**Identifying a crystal with a given minimum direct gap among crystals of space group P3m1**

Sequential r2SCAN calculations in the unnamed plane-wave code are used to identify, among 10 crystals of space group P3m1, a crystal with a minimum direct gap of 1.205 eV within 0.060 eV.

For each candidate, the volume per atom is available from earlier calculations and is given in the table below.

| candidate | volume per atom (Å³) |
|---|---|
| LiInTe2 | 30.0 |
| ZnHg2Pb3Te6 | 39.4 |
| MgZn2Sn3O6 | 16.4 |
| HfSi3C4 | 11.6 |
| AlGaIn2N4 | 13.2 |
| Zn3CdO4 | 12.8 |
| Ga3AlN4 | 11.1 |
| MgHgS2 | 24.3 |
| YGa2BN4 | 11.6 |
| AlB2Sb2As | 19.8 |

Candidates are ordered using a trend found earlier for crystals of space group P3m1, in which a larger volume per atom mostly goes with a smaller minimum direct gap.

Initial candidate: YGa2BN4, with 2.090 eV.

The next candidate, MgHgS2, has a larger volume per atom of 24.3 Å³, chosen because the last result was too high. Its result is 1.164 eV.

MgHgS2 meets the target with 1.164 eV (target 1.205 eV), after two runs.